For AlGaO3 (Cm), the biaxial strain in the (001) plane giving a mean nearest-neighbour distance of 1.837 Å (within 0.001 Å) is determined by a series of PBE runs in VASP 6.6.1. Calculations are available for -3, -2, -1 and 0 % only.

Starting at 0 %, a value of 1.842 Å is obtained. The result is too high, and stretching a crystal usually moves its atoms apart. The next setting is therefore -2 %, for which 1.833 Å is obtained. The target is estimated at about -1.1 % by a straight line through the last two points. A run at -1 %, the nearest available setting, gives 1.837 Å. This result lies within the tolerance, so no further runs are made.